## Screening crystals of three elements for a target mean nearest-neighbour distance

Calculations with r2SCAN in VASP, done for one candidate at a time, are used to find which of 10 crystals of three elements has a mean nearest-neighbour distance of 2.041 Å, within 0.040 Å.

Known values of mean atomic mass for all candidates:

```
candidate  structure  mean atomic mass (u)
Ta3Nb3Al4       Amm2                    93
In5As4N          R3m                    89
CdHgS2         P-4m2                    94
V5CN4           R-3m                    32
SrCa2P2        P-3m1                    46
Hf2VC3         P-3m1                    74
Na2BrN         P-6m2                    35
IrRu3O8         P2/m                    52
LiNbO3          Amm2                    30
NaAgAs      P6_3/mmc                    69
```

For crystals of three elements, earlier results point to a trend: a higher mean atomic mass mostly comes with a larger mean nearest-neighbour distance. The choice of candidates follows it.

The first candidate is LiNbO3, with a mean nearest-neighbour distance of 1.880 Å. Since the result is too low, the next candidate has a higher mean atomic mass. SrCa2P2, with 46 u, gives 2.924 Å. A straight line through the last two results puts the target at a mean atomic mass of about 32 u. Of the candidates left, V5CN4 comes nearest (32 u), and it gives 2.043 Å. Since the result falls within the tolerance of the target, this crystal is the answer and the search ends.